# Exercise: tuning the band gap of LaLuAl2O6 (P-3m1) through the pressure

Our target is a band gap of 3.49 eV for LaLuAl2O6 (P-3m1), with a tolerance of 0.01 eV. The quantity to vary is the pressure. Calculations are done with PBEsol in GPAW. Only the settings 0, 3, 6, 9 and 12 GPa are available for the calculations.

We begin at 0 GPa. The result is 3.20 eV.

A first result below the target at the outermost setting leaves only one direction open. The search therefore turns to 6 GPa and finds 3.36 eV.

A linear estimate from the last two runs gives about 10.9 GPa. The nearest setting we can use is 12 GPa. There the value is 3.49 eV.

This is within the tolerance. The search ends here.